At which biaxial strain in the (001) plane does the volume per atom of W3MoTeSe7 (Pm) come to 20.73 Å³, within 0.08 Å³? I answered this with calculations using MACE-MPA-0+D3(BJ) in MACE. Only -3, -1.5, 0, +1.5 and +3 % can be used as settings.

A first run at 0 % results in 21.14 Å³. At this point the result was too high. It is known that stretching a crystal usually gives it more volume, so the next run used -3 % and gave 20.40 Å³.

A linear estimate from the last two points gives about -1.7 %, so I chose the nearest available setting, -1.5 %. This yields 20.75 Å³. The value is within the tolerance, so the search was complete after three runs.